### Finding the biaxial strain in the (0001) plane that gives SnS2 (R-3m) a chosen in-plane stress

The question now is at which biaxial strain in the (0001) plane the in-plane stress of SnS2 (R-3m) reaches 2.465 GPa, to within 0.300 GPa. I answer it with PET-MAD-S 1.6+D3(BJ) calculations in UPET. For this question I work with the settings -1.6, -0.8, +0.8 and +1.6 % only, because those are the ones at which a run can be done.

To start, I take −1.6 % and get −2.802 GPa.

The current result is too low. I use the fact that more stretching needs more tensile stress, so +0.8 % is the natural next step. It gives 1.292 GPa.

The linear estimate from the last two runs is about +1.49 %. The nearest setting I can use is +1.6 %, and there I obtain 2.514 GPa.

This is close enough to the target of 2.465 GPa, and the search ends after three runs.